At which biaxial strain in the (010) plane does the mean nearest-neighbour distance of NbMo3S8 (Imm2) come to 2.4580 Å, within 0.0010 Å? To answer this, GFN1-xTB calculations are run in tblite 0.8.0 at several settings. Runs are available only at the following settings: 0, +0.8, +1.6 and +2.4 %.

The first run, at +1.6 %, gives 2.4556 Å. A result that is too low can be corrected with a known relation, namely that stretching a crystal usually moves its atoms apart. Following it, the search continues at +2.4 %, which gives 2.4620 Å. At this point the search stops with no match. The results for +1.6 % and +2.4 % enclose the target of 2.4580 Å, but both lie outside the tolerance, and no setting exists between them. The closest result belongs to +1.6 %, which gives 2.4556 Å. A straight line through the two results meets the target at about +1.90 %.